Our target is a transverse strain of -0.182 % for ZrHf2NbO8 (P-4m2), within 0.030 %. We vary the strain along [110] under uniaxial stress and calculate each setting with MACE-MPA-0 in MACE 0.3.16. At present the workflow accepts just the settings -1.5, -0.75, +0.75 and +1.5 %.

Our first run uses -0.75 % and returns 0.177 %. The current value is too high, and a crystal that is stretched in one direction usually shrinks across it. The next run therefore uses +0.75 % and returns -0.169 %. This is within the tolerance, so the search ends.